This section determines the share of In replaced by Ge that gives In2AsP (P3m1) a lattice parameter c of 6.65 Å, within 0.01 Å, from PBEsol calculations in VASP 6.6.1. The available settings are limited to 0, 5.56, 12.5 and 25 %.

At 12.5 %, the first calculation yields 6.83 Å.
The value exceeds the target. To find the direction, we run a second calculation at 5.56 %, which gives 6.89 Å.
We switch to the opposite side with a run at 25 %, because the last step moves away from the target. The result is 6.65 Å.
This lies within the tolerance of the target, and the search ends here.